**Searching among crystals that contain bismuth for a crystal with a target band gap**

The band gap is to be calculated with PBE0@PBE in GPAW, one crystal at a time, until one of 8 crystals that contain bismuth is found with a value of 4.7 eV, within 0.1 eV. Lattice and atomic positions were taken from an earlier relaxation carried out with r2SCAN+D3(BJ). Known values of the mean atomic mass for the candidates are as follows.

```json
[
  {"candidate": "BiSI (Pnma)", "mean atomic mass (u)": 122.6},
  {"candidate": "Bi2Sb4Te8Se (Cm)", "mean atomic mass (u)": 133.7},
  {"candidate": "BiSbTe2Se (Cm)", "mean atomic mass (u)": 133.0},
  {"candidate": "Cd3Bi2S2Cl8 (C2/m)", "mean atomic mass (u)": 73.5},
  {"candidate": "BiBr3 (P2_1/c)", "mean atomic mass (u)": 112.2},
  {"candidate": "Bi3SbTe6 (Cm)", "mean atomic mass (u)": 151.4},
  {"candidate": "Zn3Bi2S2Cl8 (C2/m)", "mean atomic mass (u)": 64.1},
  {"candidate": "Hg3Bi2S2Cl8 (C2/m)", "mean atomic mass (u)": 91.2}
]
```

For crystals that contain bismuth, earlier results suggest that the mean atomic mass and the band gap mostly move in opposite directions. Candidates with a higher mean atomic mass are therefore expected to have a smaller band gap.

1. Candidate 1 is Bi3SbTe6, giving 1.2 eV.
2. The value is too low, so the search turns to a lower mean atomic mass: Hg3Bi2S2Cl8, at 91.2 u, gives 4.7 eV.

This crystal is the one that was looked for, so the search ends here.